This search looks for the strain along [110] under uniaxial stress that brings the volume per atom of WMoO6 (P4mm) to 13.97 Å³, within 0.01 Å³, using r2SCAN in VASP 6.6.1. Calculations are available at -2.4, -1.6, -0.8 and 0 % and at no other settings.

First run at -2.4 % gives 13.93 Å³.
Current result too low, and stretching a crystal usually gives it more volume, so the search moves to -1.6 %. Result: 13.97 Å³.
The search ends with this run, as the result lies within the tolerance.